Determination of the biaxial strain in the (001) plane that yields a prescribed density in Si4Ge4SnC (Cm)

The aim is a density of 4.52 g/cm³ for Si4Ge4SnC (Cm), with a tolerance of 0.01 g/cm³. The required biaxial strain in the (001) plane is located by a series of r2SCAN calculations in VASP 6.6.1. The settings considered here are restricted to -0.8, 0, +0.8 and +1.6 %.

The first run, at 0 %, yields 4.47 g/cm³. It is known that stretching a crystal usually lowers its density. With the current value too low, the calculation was therefore repeated at -0.8 %, which yielded 4.52 g/cm³. The result is therefore sufficiently close to the target of 4.52 g/cm³, and no further runs were needed.